One of 12 crystals that contain oxygen is wanted whose density is 4.300 g/cm³ within 0.200 g/cm³. The density comes from r2SCAN+rVV10 runs in VASP, one crystal per run.

The table gives the known mean atomic mass of every candidate.

```
candidate      structure  mean atomic mass (u)
MgZrO3              P4mm                  32.7
Na2O        antifluorite                  20.7
MgO               P4/mmm                  20.2
Ba3CaRu2O9         P-3m1                  53.2
SiGe3O8             Pmm2                  31.2
KMgBO3          P6_3/mmc                  20.4
ZrHfGe2O8           P422                  45.2
NaNbO3               R3m                  32.8
In2O3               R-3c                  55.5
H2C6S2I2O            P-1                  31.4
MgGe4SnO6           Pmm2                  44.1
WMoO6                 Pm                  47.0
```

The mean atomic mass serves as a guide here, since earlier results for crystals that contain oxygen show that a higher mean atomic mass mostly comes with a higher density.

Starting with MgGe4SnO6, the density comes out at 4.953 g/cm³.

The value exceeds the target, so the next candidate has a lower mean atomic mass. NaNbO3, at 32.8 u, gives 4.412 g/cm³.

This crystal is the one sought, and the search ends here.